### Biaxial strain in the (0001) plane as a means of setting the in-plane stress of Al3Cu2 (P-3m1)

Using the unnamed code at the r2SCAN level, we search for the biaxial strain in the (0001) plane at which the in-plane stress of Al3Cu2 (P-3m1) equals -6.5 GPa within 0.6 GPa. Runs could be performed exclusively at -2, -1, +1 and +2 %, and no intermediate settings were considered.

The search starts at -1 % and returns -3.1 GPa. The value obtained so far is too high. Since more stretching needs more tensile stress, the next run used -2 %, which gave -6.3 GPa. The value thus meets the target of -6.5 GPa within the stated tolerance, and the search ends here after two runs.